## Finding the biaxial strain in the (001) plane that gives MnN (I-4m2) a chosen strain normal to the plane

At which biaxial strain in the (001) plane does the strain normal to the plane of MnN (I-4m2) come to 0.92 %, within 0.20 %? I used PET-OMat-S calculations in UPET to find out. The answer has to come from runs at -1.5, -0.75, +0.75 and +1.5 %, as I cannot run at any other setting.

The first run, at -1.5 %, gives 2.02 %.

The current value is too high. From physics, a crystal that is stretched in a plane usually gets thinner across it. The next setting is therefore -0.75 %, and there the value is 0.96 %.

That result lies close enough to the target of 0.92 %, and the search stops after two runs.